# Which of the crystals with the fcc structure has the required linear thermal expansion coefficient at 300 K

Which of 10 crystals with the fcc structure has a linear thermal expansion coefficient at 300 K of 9.04 ×10⁻⁶/K, within 0.50 ×10⁻⁶/K? To answer this, we calculate the linear thermal expansion coefficient at 300 K of one candidate after another with PBE in VASP. Earlier work has established the bulk modulus of all candidates. The values are as follows.

```json
[
  {"candidate": "Li", "bulk modulus (GPa)": 14.0},
  {"candidate": "Ca", "bulk modulus (GPa)": 17.5},
  {"candidate": "Al", "bulk modulus (GPa)": 78.4},
  {"candidate": "Au", "bulk modulus (GPa)": 140.0},
  {"candidate": "Zr", "bulk modulus (GPa)": 90.3},
  {"candidate": "Rh", "bulk modulus (GPa)": 258.6},
  {"candidate": "Pd", "bulk modulus (GPa)": 168.4},
  {"candidate": "Pt", "bulk modulus (GPa)": 250.3},
  {"candidate": "Ir", "bulk modulus (GPa)": 350.8},
  {"candidate": "Cu", "bulk modulus (GPa)": 139.5}
]
```

Earlier results for crystals with the fcc structure show that those with a higher bulk modulus mostly have a smaller linear thermal expansion coefficient at 300 K. This guides the choice of the next candidate. We begin with Li, for which the calculation gives 38.44 ×10⁻⁶/K. The result exceeds the target. We therefore turn to Ir, whose bulk modulus is higher at 350.8 GPa, and obtain 6.81 ×10⁻⁶/K. The value lies below the target, which points to a crystal with a lower bulk modulus. For Pt, with 250.3 GPa, the result is 9.56 ×10⁻⁶/K. A linear estimate from the last two results places the target near a bulk modulus of 269.3 GPa. The closest remaining candidate is Rh, with 258.6 GPa. It yields 8.83 ×10⁻⁶/K. This meets the requirement, and the search is complete after four runs.